We ask which of 10 crystals of space group P4mm has a volume per atom of 32.92 Å³, within 0.60 Å³, and calculate the volume per atom one candidate at a time with PET-OMAD-S in UPET. We start from the mean atomic mass, which the table gives for each candidate.

```
candidate    mean atomic mass (u)
Hf3TiCN3                     79.7
BaSrTi2O6                    41.7
LiNbO3                       29.6
AlAg2Ru2As                   86.6
ZrPbSeO2                     81.9
Hf2Si2PBr                    87.3
SrMg2AsP                     48.4
Ti2Al3RhRu4                  68.4
BaSn2AsP                     96.1
KNbO3                        36.0
```

The search draws on earlier results for crystals of space group P4mm, in which the volume per atom is mostly larger where the mean atomic mass is higher.

The search starts with ZrPbSeO2 and yields 19.14 Å³. Too low. The next candidate, BaSn2AsP, has a higher mean atomic mass (96.1 u) and yields 33.29 Å³. This crystal is the one the search looks for, so it ends here.